At which biaxial strain in the (10-10) plane does the in-plane stress of Ti4W5 (P-3m1) reach 3.629 GPa, within 0.400 GPa? Calculations with r2SCAN in the unnamed code answer the question. Calculations are available only at -2, -1, +1 and +2 %.

At +2 %, the first calculation gives 4.848 GPa. So far the value is too high. It is known that more stretching needs more tensile stress, and this points to -1 % as the next setting. The calculation there gives -3.221 GPa. The results at -1 % and +2 % bracket the target. The next setting, +1 %, lies between them and gives 2.885 GPa. The search ends without a match. Between +1 % and +2 %, two adjacent settings, the result crosses the target of 3.629 GPa, although neither comes within the tolerance. Of the two, +1 % comes closest with 2.885 GPa. Interpolating linearly gives a setting of about +1.4 %.